# Bi2Se (P-3m1): finding the biaxial strain in the (10-10) plane that gives the wanted volume per atom

At which biaxial strain in the (10-10) plane does the volume per atom of Bi2Se (P-3m1) come to 32.37 Å³, within 0.06 Å³? We run r2SCAN calculations in VASP 6.6.1 to find out. We restrict the search to 0, +1, +2 and +3 %, since the setup allows runs at these settings only.

Our first run uses 0 % and returns 31.67 Å³.

The result so far is too low. Since stretching a crystal usually gives it more volume, the search moves to +2 %, which gives 32.37 Å³.

This lies within the tolerance, and the search closes after two runs.